### ZnCdW2O8 (P2): finding the strain along [100] under uniaxial stress that gives the wanted transverse strain

The task is to find the strain along [100] under uniaxial stress that brings the transverse strain of ZnCdW2O8 (P2) to 0.6 %, within 0.1 %. Calculations with r2SCAN in VASP 6.6.1 answer it. We restrict the search to -1.6, -0.8, +0.8 and +1.6 %, since the setup allows runs at these settings only.

The first run, at +1.6 %, gives -0.5 %. The current value is too low, and a crystal that is stretched in one direction usually shrinks across it. The next run therefore uses -0.8 % and returns 0.3 %. A straight line through the last two runs reaches the target at about -1.70 %. The nearest available setting is -1.6 %, and it gives 0.6 %. The result matches 0.6 % within the tolerance, and the search stops after three runs.

The following table collects every run from the steps above in the order we carried them out.

```
strain (%)  transverse strain (%)
1.6                          -0.5
-0.8                          0.3
-1.6                          0.6
```